### Screening of crystals of space group P1 for a target Debye temperature

Which of 15 crystals of space group P1 has a Debye temperature of 322.77 K, within 8.00 K, is determined by calculating the Debye temperature for one candidate at a time with GFN1-xTB in tblite.

Listed below is the mean nearest-neighbour distance of every candidate, as known from earlier calculations.

```
candidate       mean nearest-neighbour distance (Å)
AlGa3In2AsP5                                   2.43
Al6Ga4In2As3P9                                 2.41
Si3Ge5SnPb                                     2.50
B4AsPN2                                        1.64
Ga4InAs2P3                                     2.44
Al6GaBP8                                       2.30
Al3Ga3As4P2                                    2.40
Al2GaAs2P                                      2.40
Al3Ga4As7                                      2.44
AlGa2As2P                                      2.42
AlGa4InAs3P3                                   2.43
HfW3Se8                                        2.54
Ga6In2SbAsP6                                   2.44
HfSi4GeN8                                      1.78
Al3Ga2InAs3P3                                  2.41
```

Among crystals of space group P1, a larger mean nearest-neighbour distance has mostly gone with a lower Debye temperature in earlier results. The choice of candidate is guided by this.

Calculation of the first candidate, Al6Ga4In2As3P9, yields 343.33 K. With the result too high, Ga4InAs2P3 is calculated next, as its mean nearest-neighbour distance of 2.44 Å is larger. The value obtained is 316.24 K. This is the crystal that was looked for. The search is concluded after two runs.